I searched for the biaxial strain in the (001) plane that gave GaInP2 (P-4m2) a volume per atom of 22.833 Å³ within 0.050 Å³, calculating each setting with rev-vdW-DF2 in VASP. Only the settings -1.5, 0, +1.5 and +3 % were available for runs, so I could not check anything in between.

The starting point was 0 %, and the run there gave 23.171 Å³.

The result so far was too high, and stretching a crystal usually gives it more volume. That pointed to -1.5 % as the next setting, which gave 22.806 Å³.

That matched the target of 22.833 Å³ within the tolerance, so I stopped.

If one interpolates between the runs, 22.833 Å³ exactly would fall at about -1.39 %.